Finding a crystal with a chosen effective hole mass among crystals that contain lead

Which of 8 crystals that contain lead has an effective hole mass of 0.89 mₑ, within 0.02 mₑ? To find out, I calculated the effective hole mass for one candidate at a time. I used rev-vdW-DF2 in VASP.

The table below lists the minimum direct gap of each candidate. These values come from earlier calculations.

<table>
<tr><th>candidate</th><th>structure</th><th>minimum direct gap (eV)</th></tr>
<tr><td>Ge3PbSe4</td><td>Pm</td><td>0.7</td></tr>
<tr><td>Pb2SeS</td><td>Amm2</td><td>0.9</td></tr>
<tr><td>PbSnS2</td><td>R3m</td><td>0.9</td></tr>
<tr><td>SnPbCl2O2</td><td>Pc</td><td>2.4</td></tr>
<tr><td>MgPbS2</td><td>R3m</td><td>1.7</td></tr>
<tr><td>ZnPbSeS</td><td>P6_3mc</td><td>1.2</td></tr>
<tr><td>SnPbBr4</td><td>P2/m</td><td>2.1</td></tr>
<tr><td>HgPbS2</td><td>P3m1</td><td>0.8</td></tr>
</table>

We use a trend to guide the search. For crystals that contain lead, earlier results link a larger minimum direct gap to a larger effective hole mass in most cases.

For the first run, I chose HgPbS2. Its calculated effective hole mass is 0.68 mₑ. The value lies below the target. A crystal with a larger minimum direct gap is therefore next. This is Pb2SeS, at 0.9 eV. The result is 0.22 mₑ. The result for Pb2SeS is further from the target than before. The rule of thumb predicted the opposite. So the minimum direct gap does not explain everything. The search continues from here. Since the value is too low, the search moves to a larger minimum direct gap. The next candidate is MgPbS2, with 1.7 eV. It gives 0.75 mₑ. From the last two results, a straight line points to a minimum direct gap near 1.9 eV. Among those left, SnPbBr4 has the closest value, 2.1 eV. The calculation gives 0.90 mₑ. The result lies within the tolerance. This crystal is the answer, found after four runs.